To locate the pressure giving a density of 5.446 g/cm³ (within 0.004 g/cm³) for TiN (rock salt), a series of r2SCAN calculations was run in the unnamed code. The grid of settings comprised 0, 1.5, 3 and 4.5 GPa only.

At 0 GPa, the initial calculation yielded 5.421 g/cm³. The result was too low. It is known that pressure raises the density. The search therefore moved to 1.5 GPa, and this run gave 5.448 g/cm³. The value was within the tolerance, and the search was complete after two runs.